**Density as a selection criterion for crystals of space group Pm-3m**

From a set of 13 crystals of space group Pm-3m, a crystal with a density of 3.675 g/cm³, allowing a deviation of 0.200 g/cm³, is to be found. Each candidate is calculated individually in VASP at the PBE+D3(BJ) level.

For all candidates, the mean atomic mass is available in advance, as listed below.

```json
[
  {"candidate": "Ga", "mean atomic mass (u)": 70},
  {"candidate": "CdSe4", "mean atomic mass (u)": 86},
  {"candidate": "Ge", "mean atomic mass (u)": 73},
  {"candidate": "Mn3AgN", "mean atomic mass (u)": 57},
  {"candidate": "Br", "mean atomic mass (u)": 80},
  {"candidate": "Ti3AlC", "mean atomic mass (u)": 37},
  {"candidate": "Li3HSe", "mean atomic mass (u)": 20},
  {"candidate": "P", "mean atomic mass (u)": 31},
  {"candidate": "Ca", "mean atomic mass (u)": 40},
  {"candidate": "Si", "mean atomic mass (u)": 28},
  {"candidate": "Li3HS", "mean atomic mass (u)": 11},
  {"candidate": "Li", "mean atomic mass (u)": 7},
  {"candidate": "As", "mean atomic mass (u)": 75}
]
```

Among crystals of space group Pm-3m, earlier results show that the density is mostly higher where the mean atomic mass is higher. The candidates are chosen with this in mind.

A first calculation is made for Li3HSe, yielding 2.986 g/cm³. The last result falls short of the target. A candidate with a higher mean atomic mass is therefore calculated: P (31 u), which yields 3.695 g/cm³. This crystal is therefore accepted as the one looked for, and the search is concluded.